**Finding the biaxial strain in the (001) plane that gives ZnS (zinc blende) the wanted density**

We look for the biaxial strain in the (001) plane that gives ZnS (zinc blende) a density of 4.03 g/cm³, within 0.01 g/cm³, using PET-OMat-S calculations in UPET. You may choose from -0.8, 0, +0.8 and +1.6 %, and no other settings are possible.

At 0 %, the first run gives 4.00 g/cm³.

So far the result is too low, and it is known that stretching a crystal usually lowers its density. The search therefore continues with -0.8 % and obtains 4.03 g/cm³.

Since this is within the tolerance, no further runs are needed. In total the search took two runs.